This search looks for the strain along [0001] under uniaxial stress at which the minimum direct gap of AlBAsN (R3m) comes to 0.61 eV, to within 0.01 eV. PBEsol calculations, run in Quantum ESPRESSO 7.5. Only -3, -2, -1 and 0 % are open for calculation.

First run at -2 % gives 0.77 eV.

Too high, and the direction is not yet known. Second run at 0 %: 0.61 eV. Close enough to the target of 0.61 eV. Search finished.